Finding the share of S replaced by Se that gives Mg3ZnS4 (Cmmm) a chosen volume per atom

The question here is which share of S replaced by Se sets the volume per atom of Mg3ZnS4 (Cmmm) to 19.76 Å³, within 0.06 Å³, and we answer it with PBEsol calculations in VASP 6.6.1. Calculations are possible at 0, 25, 50, 75 and 100 % and at no intermediate or further settings.

The first run, at 50 %, gives 18.48 Å³. This lies below the target, and a single run does not show which way to go, so we make a second run at 75 %, which gives 19.62 Å³. The result approaches the target but does not reach it. A run further on, at 100 %, gives 19.78 Å³. The value falls within the tolerance, and the search concludes here.